For BAs (zinc blende), we look for the pressure at which the lattice parameter a comes to 4.78 Å within 0.01 Å. All runs use PBE and are done in ABINIT 10.8.3. Runs can be done at 0, 2.5, 5 and 10 GPa, but not at any setting in between or beyond.

Our starting point is 0 GPa, which gives 4.81 Å. So far the value is too high. Since pressure usually shortens the lattice parameters, the next setting to try is 5 GPa, which gives 4.75 Å. From a straight line through the two latest results, the target should be reached at about 2.5 GPa. Running at 2.5 GPa, the nearest option, gives 4.78 Å. This result is close enough, so no further runs are needed.